Which share of Ca replaced by Ba gives CaS (rock salt) the bulk modulus we want

What share of Ca replaced by Ba puts the bulk modulus of CaS (rock salt) at 55 GPa? Within 1 GPa is good enough. We try settings one by one with PET-OMAD-S in UPET 0.3.1. The choices are 0, 25, 50 and 100 %. Those are the only settings we can run.

First run: 100 %. Result: 45 GPa.

Too low at the extreme setting. So we can drop that end and look only the other way. 50 % is next. The result is 51 GPa.

The straight line through the last two results reaches the target near 17 %. So next is 25 %, the closest we have. That gives 55 GPa.

Target met. At 25 % the result is 55 GPa, after three runs in total.